Matching a target net spin moment per atom within crystals that contain vanadium

Which of these 10 crystals that contain vanadium reaches a net spin moment per atom of 0.181 μB (within 0.007 μB)? We check one candidate after another with LDA calculations in GPAW 26.7.0 with local orbitals. The structures used here come from an earlier relaxation with PBE+D3(BJ).

For each candidate, the density of states near the Fermi level is already known from earlier calculations:

| candidate | structure | DOS within 0.2 eV of the Fermi level (states/eV per atom) |
|---|---|---|
| VPtTe4 | P2/m | 0.66 |
| VBiTe4 | P-6m2 | 0.75 |
| VWTe2S2 | P3m1 | 0.44 |
| VSbSe4 | P-6m2 | 0.54 |
| VPtS4 | P2/m | 0.43 |
| ScVTe4 | P-6m2 | 0.74 |
| VGaTe4 | P-6m2 | 0.96 |
| VMoSe2S2 | P-6m2 | 0.46 |
| VSnSe4 | P-3m1 | 0.47 |
| VSeS | P-6m2 | 1.02 |

Among crystals that contain vanadium, a higher density of states near the Fermi level has mostly gone together with a smaller net spin moment per atom in earlier results, which helps guide the choice here.

Our first calculation is for VWTe2S2. The result is 0.103 μB.

Too low, so the next candidate should have a lower density of states near the Fermi level. We take VPtS4 (0.43 states/eV per atom) and get 0.175 μB.

This is close enough to the target of 0.181 μB, so the search ends with this crystal after two runs.